The electron affinity is calculated with HSE06@PBE in GPAW for one candidate at a time, until one of 11 films that contain aluminium gives 4.26 eV within 0.03 eV. Relaxation of the crystal structures had been carried out with PBEsol in advance. Values of band gap already calculated for the candidates are collected in the following table.

```
candidate          crystal structure                     film  band gap (eV)
Al2GaInP4(11-20)                P3m1                    5.9 Å            1.8
Al2B3N5(100)                      C2                    9.4 Å            4.9
AlAs(110)                          –  14 Å, As at the surface            1.5
Al3GaS6(010)                      Cm                    5.4 Å            2.9
AlInAs2(11-20)                   R3m                    4.2 Å            2.4
AlGa2In3P6(100)                   C2                   12.0 Å            1.9
Al2Ga2SbAsP2(010)                 Cm                    4.0 Å            2.4
Al2GaAsP2(010)                     –  12 Å, As at the surface            1.8
AlInP2(010)                       Cm                    6.0 Å            1.9
Al3BiAs2(100)                  I-4m2                   10.4 Å            0.7
AlGaAsP(11-20)                     –    8 Å, P at the surface            1.8
```

The choice is guided by a trend seen in earlier results for films that contain aluminium: as the band gap rises, the electron affinity mostly falls.

First, AlGa2In3P6(100) is calculated. Its electron affinity is 3.90 eV. This is too low, so a crystal with a smaller band gap is taken next: AlAs(110), with 1.5 eV. It gives 4.29 eV. The crystal sought is thus identified after two runs.